Which of 12 crystals of three elements has a mean nearest-neighbour distance of 2.753 Å, within 0.040 Å? To answer this, we calculated the mean nearest-neighbour distance of the candidates one at a time, with MACE-MPA-0+D3(BJ) in MACE 0.3.16. The following table lists the candidates together with their mean atomic mass, known in advance.

| candidate | structure | mean atomic mass (u) |
|---|---|---|
| ZrTiO4 | P2_1/c | 33.85 |
| Sr3Ti2O7 | I4/mmm | 39.22 |
| Al3InO6 | Pc | 29.18 |
| SiGeN2 | P3m1 | 32.18 |
| BaNaP | P-62m | 63.76 |
| HfGeO4 | P6_3mc | 52.52 |
| Zr3GeO8 | C222 | 39.52 |
| Al5InSb6 | P3m1 | 81.69 |
| Mg2P2O7 | C2/m | 20.23 |
| In4Te3S | Pm | 109.27 |
| In2AsP | P-4m2 | 83.88 |
| ZrSiO4 | P2_1/c | 30.55 |

For crystals of three elements, previous results indicate that the mean nearest-neighbour distance tends to be larger where the mean atomic mass is higher, and the choice of the next candidate followed this trend.

The search opened with ZrTiO4, which gave 1.981 Å. The result was too low. We therefore chose a candidate with a higher mean atomic mass, Al5InSb6 with 81.69 u, and obtained 2.667 Å. A straight line through the last two results puts the target at a mean atomic mass of about 87.69 u. Of the remaining candidates, In2AsP comes nearest with 83.88 u, and it gave 2.589 Å. The value for In2AsP went the wrong way, contrary to the rule we had assumed, so other influences besides the mean atomic mass must play a part. We kept searching. As that fell short of the target, In4Te3S followed, a crystal with a higher mean atomic mass (109.27 u), and it gave 2.725 Å. This is the crystal that was sought, so the search ended here after four runs.